The task is to find the share of Zr replaced by Hf at which Zr3O (R-3c) has a lattice parameter c of 15.5458 Å, within 0.0200 Å. Each trial is a MACE-MPA-0 calculation in MACE. It should be borne in mind that the computations are limited to 0, 33.3, 50, 83.3 and 100 %.

A first calculation at 0 % yields 15.7317 Å. The opening run, at an extreme setting, gave too high a value. That leaves settings on a single side. Next is 33.3 %, with a result of 15.6148 Å. A straight line through the last two runs reaches the target at about 53 %. The nearest available setting is 50 %, which gives 15.5514 Å. This meets the target of 15.5458 Å within the tolerance, and the search ends after three runs.

Collecting the runs together in the order in which they were made gives the following table.

| share replaced (%) | c (Å) |
|---|---|
| 0 | 15.7317 |
| 33.3 | 15.6148 |
| 50 | 15.5514 |